# Screening films with (100) faces that contain phosphorus for a chosen ionisation energy

We have 11 films with (100) faces that contain phosphorus, and we want the one whose ionisation energy comes to 4.0 eV, give or take 0.1 eV. Each candidate gets its own LDA calculation in Quantum ESPRESSO.

Earlier calculations give us the band gap of every candidate, as listed here:

| candidate | crystal structure | film | band gap (eV) |
|---|---|---|---|
| Al2Ga2InP5(100) | Imm2 | 3.9 Å | 1.6 |
| In3As2P(100) | C2 | 18.9 Å | 0.5 |
| Ga3AsP2(100) | I-4m2 | 3.9 Å | 1.6 |
| In3SbAsP(100) | Imm2 | 8.6 Å | 0.6 |
| In3AsP2(100) | Imm2 | 8.3 Å | 1.1 |
| P3N5(100) | Imm2 | 5.2 Å | 1.7 |
| LiZrSiP(100) | P4/nmm | 3.5 Å | 0.4 |
| GaAlP2(100) | P-4m2 | 9.6 Å | 0.8 |
| Ga3SbAsP(100) | Imm2 | 4.0 Å | 0.8 |
| GaIn2P3(100) | Imm2 | 4.0 Å | 1.6 |
| In5SbAs2P2(100) | I-4m2 | 8.6 Å | 0.6 |

We can use a trend from earlier results: among films with (100) faces that contain phosphorus, the band gap and the ionisation energy mostly rise together. So when the ionisation energy should be higher, we pick a candidate whose band gap is larger.

Our first choice is Ga3AsP2(100), and we get 5.5 eV. The result exceeds the target. The next choice, In3As2P(100), has a smaller band gap of 0.5 eV and gives 5.1 eV. The result exceeds the target, so a smaller band gap is needed. LiZrSiP(100) has 0.4 eV and gives 4.0 eV. This result is close enough to 4.0 eV, which makes it the crystal we were after.